Searching crystals that contain lead for a given minimum direct gap

Problem: which of the 12 crystals that contain lead has a minimum direct gap of 0.8 eV, to within 0.1 eV? The minimum direct gap is calculated with vdW-DF-C09 in SIESTA, one candidate at a time. All structures were first relaxed using PBEsol. Each candidate's mean atomic mass is already available and is listed here.

| candidate | structure | mean atomic mass (u) |
|---|---|---|
| CsPbF3 | cubic perovskite | 79.42 |
| Sr2ZrPbO6 | P4/m | 56.97 |
| Pb5Te2Se2S | R3m | 148.12 |
| SnPbO3 | cubic perovskite | 74.78 |
| TaGaPb2N4 | P4mm | 90.14 |
| MgPbSb4O12 | P-31m | 50.59 |
| ZrSnPb2O6 | Fm-3m | 72.03 |
| Cs2SnPbIBr5 | Pmmm | 111.81 |
| Sr2ZrPbO6 | Pmm2 | 56.97 |
| CdPbSeS | R3m | 107.66 |
| BaSn2PbO6 | P4/mmm | 67.79 |
| SrZrSnPbO6 | I-4 | 60.07 |

Earlier results suggest that, for crystals that contain lead, a higher mean atomic mass usually comes with a smaller minimum direct gap, so we choose accordingly.

1. The first candidate is ZrSnPb2O6. Its minimum direct gap comes out at 2.5 eV.
2. Above target, so the next candidate has a higher mean atomic mass. This is Cs2SnPbIBr5, at 111.81 u, giving 0.7 eV.

Result: Cs2SnPbIBr5 gives 0.7 eV, which meets the target. Two runs were needed in all.